Maximum zone-centre phonon frequency without LO shift of Mg2Zn3CdO6 (R3) as a function of strain along [0001] under uniaxial stress

PET-OMat-S calculations in UPET 0.3.1 locate the strain along [0001] under uniaxial stress that gives Mg2Zn3CdO6 (R3) a maximum zone-centre phonon frequency without LO shift of 567.3 cm⁻¹, within 0.8 cm⁻¹. We can run calculations only at -1.2, 0, +1.2 and +2.4 %.

A first calculation at 0 % returns 562.5 cm⁻¹.

That lies below the target. One run cannot show which way to move, so the next run goes to +2.4 % and gives 551.5 cm⁻¹.

A linear estimate from the last two results points to roughly −1.0 %, so the next run goes to −1.2 %, the closest available setting, and returns 566.9 cm⁻¹.

The result lies within the tolerance, which ends the search after three runs.